Out of 12 crystals of space group P3m1, I looked for one with a maximum zone-centre phonon frequency without LO shift of 303.33 cm⁻¹, within 10.00 cm⁻¹. Each candidate was calculated in turn using r2SCAN in the unnamed code. Values of the bulk modulus from earlier calculations are available for all the candidates and are listed in the table.

```
candidate   bulk modulus (GPa)
HfMoN                      237
InAlSb2                     49
Zr2TaC2N                   265
Cu2RhIr                    230
AuPdSnSb                   100
Cd3TeSeS                    49
Zr2MoC2N                   260
Hg4SeS3                     56
TaNbSi                     165
Al3CoRh                    155
Zn2Cd2SeS3                  63
AlCuAg2                    113
```

Among crystals of space group P3m1, previous results show that the maximum zone-centre phonon frequency without LO shift is mostly higher where the bulk modulus is higher, so the choice was guided by the bulk modulus. The calculation for Zr2TaC2N, the first candidate, gives 592.35 cm⁻¹. The value is above the target, so the next candidate has a lower bulk modulus. This is AuPdSnSb (100 GPa), which gives 178.96 cm⁻¹. Based on a straight line through the last two results, the bulk modulus needed is about 150 GPa. The closest remaining candidate is Al3CoRh (155 GPa), giving 384.71 cm⁻¹. The last two results give a linear estimate of about 133 GPa for the bulk modulus. Among those left, AlCuAg2 comes nearest at 113 GPa, and its result is 299.57 cm⁻¹. Since this is within the tolerance, the search ended here with the crystal that was being looked for, having needed four runs.